This entry searches 10 sheets that contain selenium for a minimum direct gap of 0.5 eV, within 0.1 eV. Each candidate is calculated in turn with LDA in CP2K 2026.2. Earlier calculations give the mean nearest-neighbour distance of each candidate. They are listed below.

```json
[
  {"candidate": "Ga2SeS", "form": "turned 180°, Se over Ga", "mean nearest-neighbour distance (Å)": 2.3772},
  {"candidate": "Ti2SeS3", "form": "single layer", "mean nearest-neighbour distance (Å)": 2.3824},
  {"candidate": "GaSbSe3", "form": "single layer", "mean nearest-neighbour distance (Å)": 2.6523},
  {"candidate": "ScGe2SbSe5", "form": "single layer", "mean nearest-neighbour distance (Å)": 2.7073},
  {"candidate": "Sn2SeS3", "form": "2 layers", "mean nearest-neighbour distance (Å)": 2.5759},
  {"candidate": "BiAs3Te4Se2", "form": "single layer", "mean nearest-neighbour distance (Å)": 2.7955},
  {"candidate": "Bi2Sb2Te5Se", "form": "2 layers", "mean nearest-neighbour distance (Å)": 2.9484},
  {"candidate": "MoSe2", "form": "2 layers", "mean nearest-neighbour distance (Å)": 2.5100},
  {"candidate": "CdMoSeO6", "form": "single layer", "mean nearest-neighbour distance (Å)": 1.8128},
  {"candidate": "ZrSnSe3S", "form": "2 layers", "mean nearest-neighbour distance (Å)": 2.6020}
]
```

Earlier results for sheets that contain selenium show that a larger mean nearest-neighbour distance mostly goes with a smaller minimum direct gap. This guides the choice of candidates. First candidate: Sn2SeS3, with a minimum direct gap of 1.1 eV. This is too high. A crystal with a larger mean nearest-neighbour distance is next: ScGe2SbSe5, with 2.7073 Å. It gives 0.7 eV. A linear estimate from the last two results gives a mean nearest-neighbour distance of about 2.7730 Å. The closest remaining candidate is BiAs3Te4Se2, at 2.7955 Å. The result is 1.0 eV. The run for BiAs3Te4Se2 went the wrong way. The mean nearest-neighbour distance evidently does not settle the outcome by itself. To bring the result down, we pick a crystal with a larger mean nearest-neighbour distance, namely Bi2Sb2Te5Se at 2.9484 Å. The calculation gives 0.5 eV. This crystal is the one sought. The search ends.